Search over share of Al replaced by Ga for Al2InN3 (Cmc2_1). Target density: 6.16 g/cm³ ± 0.08 g/cm³. Method PBEsol, program unnamed. The grid of settings is fixed at 0, 25, 50, 75 and 100 %, so every run has to use one of these.

Run 1: 50 %, result 5.74 g/cm³. Below target. One run does not show which way to go, so 0 % is tried next: 4.91 g/cm³. Drawing a line through the last two results gives about 75 %. At 75 % the result is 6.13 g/cm³. That meets the target of 6.16 g/cm³ within tolerance. Search closed after three runs.